Goal: find which of 17 crystals that contain boron comes to a density of 10.3 g/cm³, within 0.3 g/cm³. I ran PBE in VASP, one candidate after another. This table gives the mean atomic mass of each candidate, known before the search.

```
candidate,mean atomic mass (u)
SiB (Pmmm),19.45
CaB6 (R-3m),14.99
Hf2B3 (P6/mmm),77.88
InPtB4 (P4/mmm),58.86
Si4BN3 (Pmn2_1),20.65
BC7 (P-4m2),11.86
BO (Fmm2),13.40
Ta3B2N (R-3m),96.41
ZrTi2B3 (P-6m2),36.56
B3As5 (Cm),50.88
CrSiB3 (cubic perovskite),22.50
Al2B2As (P6/mmm),30.10
NaB (CsCl type),16.90
Al3BN2 (R-3m),19.96
Pd3PtB2 (P6/mmm),89.33
BaAl2B4 (Cmmm),33.50
Sc2BSb3 (Cmc2_1),77.67
```

I chose the next candidate using a trend from earlier results for crystals that contain boron: where the mean atomic mass is higher, the density is mostly higher as well.

I started with BO, which gives 2.5 g/cm³. Below the target, so I went to a higher mean atomic mass. Pd3PtB2 (89.33 u) gives 10.4 g/cm³. This crystal is the match, and the search is finished after two runs.